This section describes a search over 16 films with (100) faces. The target is an ionisation energy of 5.445 eV, with a tolerance of 0.100 eV, and each ionisation energy is computed with r2SCAN in VASP 6.6.1, one candidate at a time. Structural relaxation was done beforehand with PBE.

From earlier calculations, the band gap of each candidate is already known. The values are listed below.

```
candidate,crystal structure,film,band gap (eV)
CuBiSeO(100),P4/nmm,7.9 Å,0.69
MgGeO3(100),C2/m,11.6 Å,2.25
SiGe(100),Pmma,"9.9 Å, H-capped",1.34
Cd3Se2S(100),Imm2,8.6 Å,1.84
Sr2MgWO6(100),I4/m,8.4 Å,2.12
BaFe2P2O8(100),P-1,4.0 Å,1.19
AgInTe2(100),P-42_1m,3.7 Å,0.76
Si3GeC2(100),Imm2,8.1 Å,0.41
Cd3TeSeS(100),Imm2,8.9 Å,1.52
CdBiS2Br(100),C2/m,13.2 Å,1.01
Pd2TeSe3(100),P2_1,6.1 Å,0.88
Ga2In3P5(100),I-4m2,4.1 Å,1.66
Sr3Cd3Ge3Te8Se4(100),–,"13 Å, Se at the surface",0.97
Al2O3(100),C2/m,5.8 Å,4.90
Al4N3F3(100),C2,16.4 Å,2.07
In5As4P(100),I-4m2,8.7 Å,1.13
```

To choose among the candidates, we relied on a trend seen in earlier results for films with (100) faces: a larger band gap mostly comes with a higher ionisation energy.

First we calculate Al4N3F3(100) and obtain 4.896 eV. The result is below the target. We therefore pick Sr2MgWO6(100), whose band gap is larger at 2.12 eV, and obtain 5.510 eV. This is within the tolerance of the target value, so this crystal is the one we wanted and no further candidates need to be checked.